We looked for the strain along [010] under uniaxial stress at which CuAg2Sn (Pm) has a transverse strain of -0.3 %, to within 0.1 %, using PBE in VASP. Runs were only possible at -1.6, -0.8, +0.8 and +1.6 %.

The search began at -0.8 %. The result was 0.3 %.

Because a crystal that is stretched in one direction usually shrinks across it and the last result was too high, the next setting followed directly: +1.6 %. Its run gave -0.6 %.

A linear estimate from the last two runs gave about +0.80 %. At +0.8 %, the nearest available setting, the result was -0.3 %.

With that, the target was met and the search was closed.